At which biaxial strain in the (001) plane does the band gap of MgF2 (rutile) come to 9.231 eV, within 0.010 eV? Calculations with HSE06@PBE, run in GPAW, are used to settle this. These calculations start from structures relaxed in a preceding step with PBE. The available settings are -2, -1, 0, +1 and +2 %, and runs at any other setting are not possible.

At 0 %, the starting point, the result is 9.106 eV.

As the result is too low and the direction of change is not yet known, the workflow tries −2 % next and obtains 9.231 eV.

Since the result falls inside the tolerance, the search is complete after two runs.